We set out to find which strain along [0001] under uniaxial stress gives Cs2PtC2 (P-3m1) a band gap of 1.572 eV, within 0.020 eV, by calculating with PBEsol in VASP. Any answer has to come from a short list, since runs are available at 0, +1.5, +3 and +4.5 % and nowhere in between.

A first calculation at 0 % comes out at 1.129 eV. The search began at an extreme setting, and the result came out too low. That leaves settings on one side only. Trying +1.5 % next gives 1.276 eV. A straight line through the last two runs reaches the target at about +4.5 %. The nearest available setting is +4.5 %, which gives 1.566 eV. The search is over: the run at +4.5 % gives 1.566 eV, which meets the target of 1.572 eV. It took three runs.

Below, the runs are listed one by one, in the same order as they were performed.

```
strain (%)  band gap (eV)
0                   1.129
1.5                 1.276
4.5                 1.566
```